## Locating a wanted minimum direct gap among crystals that contain lithium

The task is to find which of 9 crystals that contain lithium has a minimum direct gap of 2.37 eV, to within 0.10 eV. Calculations with revPBE in SIESTA 5.4.2 give the minimum direct gap of one candidate at a time. A prior relaxation with PBEsol supplies the crystal structures for these calculations.

We already know the mean atomic mass of every candidate and list it below.

```
candidate   structure  mean atomic mass (u)
Li2TaNbO6          R3                    38
LiY3TeSeS3        P-6                    64
Na2LiN3O6        Imm2                    16
K2LiBiI6        Fm-3m                   106
Li2TiO3          C2/c                    18
LiNbS3            R3c                    39
NaLiAsPN4         I-4                    24
Li2TaNbO6         R-3                    38
LiAlO2           R-3m                    16
```

The choice follows a trend from earlier results for crystals that contain lithium: those with a higher mean atomic mass mostly have a smaller minimum direct gap.

The search starts with K2LiBiI6, whose minimum direct gap comes out at 2.22 eV.

The value lies below the target, and LiY3TeSeS3, with a lower mean atomic mass of 64 u, comes next. The calculation yields 1.79 eV.

The result for LiY3TeSeS3 moves away from the target, against the rule of thumb, so the mean atomic mass is not all that matters. The search goes on. To raise the result, the next candidate is LiNbS3, whose mean atomic mass of 39 u is lower. It gives 0.68 eV.

The result for LiNbS3 runs against the rule of thumb and moves away from the target. Since the mean atomic mass is not the whole story, the search carries on. To raise the result, the next candidate is Na2LiN3O6, whose mean atomic mass of 16 u is lower. It gives 2.33 eV.

This crystal is the one the search looks for, so the search ends.